**Picking, from crystals that contain tin, a crystal with a chosen minimum direct gap**

Using SIESTA and PBEsol, the minimum direct gap of 11 crystals that contain tin is calculated candidate by candidate until one reaches 1.738 eV within 0.070 eV. Here are the candidates together with their volume per atom, taken from earlier calculations.

| candidate | volume per atom (Å³) |
|---|---|
| MgZnSn2O6 (R3) | 11.590 |
| MgGeSnS3 (P3m1) | 20.685 |
| SnPbO3 (P4mm) | 14.118 |
| Hf3SnO8 (P4/mmm) | 10.818 |
| SnF3 (Fm-3m) | 21.025 |
| ZrSnO4 (Pmn2_1) | 12.669 |
| GaAuSnS4 (I-4) | 22.877 |
| ZrSnPb2S6 (Cm) | 26.793 |
| SiGe2SnO8 (P2) | 9.676 |
| HfTiSn2O6 (I4mm) | 13.147 |
| SnPb3Te2Se2 (C2/m) | 30.686 |

To guide the choice, we use a trend from earlier results for crystals that contain tin: those with a larger volume per atom mostly have a smaller minimum direct gap.

A first calculation on SnPb3Te2Se2 returns 0.284 eV. Too low, then. Next is MgGeSnS3, whose volume per atom of 20.685 Å³ is smaller, and it yields 0.363 eV. As the value falls short of the target, the next candidate should have a smaller volume per atom. This is SiGe2SnO8, at 9.676 Å³, which gives 1.701 eV. This is the crystal we were looking for, so the search ends.